# Matching a target shear modulus within crystals of space group R3

This search covers 11 crystals of space group R3. The target shear modulus is 69.93 GPa, within 1.00 GPa. Candidates are calculated one after the other with SevenNet-l3i5 in SevenNet. Earlier calculations give the volume per atom of each candidate. The table lists them.

```
candidate	volume per atom (Å³)
Cd2GeSnO6	11.888
Zr3Si3N8	11.913
TiIn3O6	12.792
LiHf2BiO6	13.237
MgZnGe2O6	10.224
LaFe2RuO6	12.127
MnCoSn2O6	12.136
ScFe2RuO6	11.309
Co3IrSi3Ge	11.999
Si3Pb3N8	13.224
Ga3InO6	10.812
```

For crystals of space group R3, earlier results link volume per atom and shear modulus. A larger volume per atom mostly comes with a lower shear modulus. The choice below follows this.

Run 1 is for Co3IrSi3Ge. It gives 59.39 GPa.

Below the target. Next candidate: ScFe2RuO6, with a smaller volume per atom of 11.309 Å³. Result: 46.51 GPa.

The result for ScFe2RuO6 moved away from the target. This goes against the rule of thumb. So the volume per atom is not all that counts. The search goes on. As the result was too low, MgZnGe2O6 followed, with a smaller volume per atom of 10.224 Å³. It gave 70.52 GPa.

It matches 69.93 GPa within the tolerance. The search ends with this crystal.